Target: a Fermi velocity of 4.326 ×10⁵ m/s for TaSiSnC (Pmm2), with a tolerance of 0.030 ×10⁵ m/s. The setting to vary is the pressure, and the calculations use r2SCAN in VASP. The settings available for the runs are 0, 2.5, 5, 7.5 and 10 GPa, and no others.

We start at 0 GPa and get 3.788 ×10⁵ m/s. The value from the first run, made at the extreme setting, is too low. With only one direction left, we take 2.5 GPa next. The result is 3.929 ×10⁵ m/s. A linear estimate based on the last two runs gives 9.5 GPa. Next is 10 GPa, the closest available setting, with a result of 4.343 ×10⁵ m/s. This meets the target of 4.326 ×10⁵ m/s within the tolerance. The search is complete.